What biaxial strain in the (001) plane gives AlGa5AsP5 (Cm) a volume per atom of 20.539 Å³, within 0.030 Å³? LDA calculations in VASP 6.6.1 provide the answer. The choice is limited to -1, -0.5, 0, +0.5 and +1 %, since runs are possible only there.

The first result, at 0 %, is 20.269 Å³.

So far the result is too low, and stretching a crystal usually gives it more volume. The search therefore continues with +0.5 %, giving 20.399 Å³.

Through the last two results, a straight line meets the target at about +1.04 %, so the next run is at +1 %. It gives 20.531 Å³.

The search therefore ends, since the result is within the tolerance.